The task is to find the thickness of a hydrogen-capped film with (111) faces at which C (diamond) has an ionisation energy of 5.053 eV, to within 0.040 eV. The calculations use PBE0@PBE in GPAW. Before these calculations, the structures had been relaxed with another method, PBE. The runs were limited to 4.1, 10.3, 16.5 and 22.7 Å, and any answer has to be chosen from among these settings.

At 22.7 Å, the starting point, the result is 4.276 eV. Run one used an extreme setting and fell short of the target. With only one direction left to try, 10.3 Å came next and gave 4.484 eV. The last step went the right way but not far enough, so the next run goes further, to 4.1 Å. It gives 5.069 eV. That result is close enough to the target of 5.053 eV, and no further runs are needed.